**Finding the biaxial strain in the (100) plane that gives Al7GaSb4As4 (Cm) a chosen minimum direct gap**

Using optB88-vdW in CP2K 2026.2, we search for the biaxial strain in the (100) plane at which the minimum direct gap of Al7GaSb4As4 (Cm) comes to 0.579 eV, allowing a deviation of 0.010 eV. A relaxation with PBEsol precedes these calculations and fixes the crystal structures. The calculations cover only the settings -1.5, 0, +1.5 and +3 %.

A first calculation at 0 % returns 0.531 eV. This value is too low, and one run does not tell us which way to go, so we add a second run at −1.5 %. It gives 0.585 eV. Here the result reaches the target of 0.579 eV within the tolerance, and the search ends. An interpolation between the runs puts the exact value of 0.579 eV near −1.33 %.